Find the pressure for which the change in volume per atom of GaN (wurtzite) equals -1.41 %, within 0.10 %. The calculations use SCAN and run in VASP. The runs can be done at 1.5, 3, 4.5 and 6 GPa. No other settings are possible.

At 4.5 GPa, the first calculation gives -2.12 %.

We are too low, but one run cannot show the way. The next run is at 6 GPa. It gives -2.82 %.

A linear estimate from the last two runs gives about 3.0 GPa. The nearest available setting is 3 GPa. There we get -1.37 %.

This value is close enough to the target of -1.41 %. The search stops here.

The table below lists all runs described above, in the order in which they were made.

| pressure (GPa) | change in volume (%) |
|---|---|
| 4.5 | -2.12 |
| 6 | -2.82 |
| 3 | -1.37 |